# Electron mean free path at 300 K of LuH2 (fluorite) as a function of pressure

This section records a search for the pressure at which the electron mean free path at 300 K of LuH2 (fluorite) equals 10.35 nm to within 0.06 nm. All runs used r2SCAN in the unnamed code. The answer has to come from runs at 0, 2, 4 and 8 GPa, as I cannot run at any other setting.

I started at 4 GPa, which gives 10.70 nm. The value is too high. With a single run the direction is not yet clear, so I tried 2 GPa next, which gives 10.38 nm. With this result the search is finished, after two runs in total.